At which pressure does the band gap of MgZn5O6 (R3) reach 1.188 eV, within 0.004 eV? Calculations with PBE in Quantum ESPRESSO 7.5 answer this. Runs are possible only at 0, 2, 4 and 6 GPa.

The first run is at 0 GPa and gives 1.160 eV. The first run used an end setting. Its result is too low. So the remaining candidates all lie on one side. The run at 2 GPa comes next. It yields 1.190 eV. This lies within the tolerance. The search ends after two runs. For exactly 1.188 eV, interpolation between the runs gives about 1.87 GPa.